Which of 8 films that contain zirconium has a minimum direct gap of 1.060 eV, to within 0.100 eV? We calculate the minimum direct gap for one candidate at a time, using PBEsol in VASP 6.6.1. Earlier calculations provide the following values of the mean nearest-neighbour distance for the candidates.

| candidate | crystal structure | film | mean nearest-neighbour distance (Å) |
|---|---|---|---|
| SrZrO3(001) | Pnma | 5.8 Å | 2.082 |
| ZrZnO3(11-20) | R3c | 5.3 Å | 1.951 |
| Sr2ZrHfO6(100) | I4/m | 5.7 Å | 2.080 |
| BaLa2ZrO6(001) | P2_1/c | 9.0 Å | 2.131 |
| ZrSiC2(11-20) | R3m | 8.2 Å | 1.935 |
| ZrO2(010) | Pnma | 6.8 Å | 2.019 |
| ZrSeO(100) | P4/nmm | 5.5 Å | 2.306 |
| ZrHfSe4(100) | I-4m2 | 10.5 Å | 2.540 |

Earlier results for films that contain zirconium show that those with a larger mean nearest-neighbour distance mostly have a smaller minimum direct gap. We use this to guide our choice.

The search starts with SrZrO3(001), for which we obtain 3.410 eV. Too high. Following the rule of thumb, we move to a larger mean nearest-neighbour distance and try ZrHfSe4(100) (2.540 Å), which gives 0.746 eV. That falls short of the target, so we choose a candidate with a smaller mean nearest-neighbour distance, namely ZrSeO(100) at 2.306 Å. The calculation gives 0.814 eV. We are below the target, so we go to BaLa2ZrO6(001), whose mean nearest-neighbour distance is smaller at 2.131 Å. This gives 2.621 eV. It is worth pausing to see why we stop here. The guiding rule, together with what we have calculated, tells us that mean nearest-neighbour distance ought to lie between 2.131 Å and 2.306 Å. When we check the remaining candidates, none of them does. The best result we obtained was for ZrSeO(100), at 0.814 eV, after four runs in all.